Using FLEUR with PW91, we change the strain along [001] under uniaxial stress for HfNi2Si2 (I4/mmm) until its density of states near the Fermi level lies within 0.004 states/eV per atom of 0.500 states/eV per atom. Structures were relaxed beforehand with PBEsol. You can run the calculation at -2, -1, 0, +1 and +2 %, but at no other setting.

We start at 0 % and obtain 0.520 states/eV per atom. The value is too high, and with only one run the direction is open, so a second run is made at -2 %. Result: 0.484 states/eV per atom. A linear estimate based on the last two runs gives about -1.1 %. The closest setting available is -1 %, with 0.500 states/eV per atom. That meets the target 0.500 states/eV per atom within the tolerance. Search complete after three runs.

The following table gives every run described above, listed in the order of execution.

| strain (%) | DOS within 0.2 eV of the Fermi level (states/eV per atom) |
|---|---|
| 0 | 0.520 |
| -2 | 0.484 |
| -1 | 0.500 |